To find which of 11 crystals of three elements reaches a density of 9.92 g/cm³ (within 0.30 g/cm³), candidates were run one by one with PBEsol in the unnamed code. The mean atomic mass of every candidate is already known and is listed below.

```
candidate,structure,mean atomic mass (u)
Cu5Au5Sn2,P2,128
YAuGe,P6_3mc,120
TiMoSi4,F222,43
GaInN2,R3m,53
CoCuGe2,Pmn2_1,67
Sr2VO4,I4/mmm,41
SnPbTe2,Pmm2,145
Ta3NbSe10,Pm,102
AlNi6Bi,Pmm2,74
Fe4Co3Pd,Im-3m,63
TaNbMo,I4mm,123
```

Among crystals of three elements, a higher mean atomic mass has mostly gone with a higher density in earlier results, and the search uses this as a guide. First up is TaNbMo, at 12.24 g/cm³. With the result too high, the search moves to Ta3NbSe10, whose mean atomic mass is 102 u, a lower value. It yields 5.46 g/cm³. On a linear estimate, the target corresponds to a mean atomic mass of about 116 u. Running YAuGe, the closest remaining candidate at 120 u, gives 9.78 g/cm³. At 9.78 g/cm³, YAuGe satisfies the target in three runs.